**Transverse strain of GaAlN2 (R3m) as a function of strain along [1-100] under uniaxial stress**

We want the strain along [1-100] under uniaxial stress at which GaAlN2 (R3m) has a transverse strain of -0.122 %, give or take 0.020 %. I used PBE in CP2K 2026.2 to find it. I can only run it at -1, -0.5, +0.5 and +1 %.

I started at -1 %. That gives 0.238 %.

Right now the value is too high. Since a crystal that is stretched in one direction usually shrinks across it, I moved to -0.5 %. The value there is 0.117 %.

The linear estimate from the last two runs is about +0.49 %. I used +0.5 %, the closest setting, and got -0.116 %.

This is close enough to -0.122 %. The search ends after three runs.